For Ga2In2Sb3As (Cm), the share of As replaced by P is varied until the volume per atom is within 0.040 Å³ of 30.338 Å³. All runs use r2SCAN in the unnamed code. The data set contains runs at 0, 33.3, 66.7 and 100 % and at no other settings.

At 66.7 %, the first calculation yields 29.740 Å³. Too low. To find the direction, the next run is made at 33.3 %, giving 30.050 Å³. A linear estimate based on the last two runs gives 2 %. The closest available setting is 0 %. It yields 30.344 Å³. This is within the tolerance, and the search ends.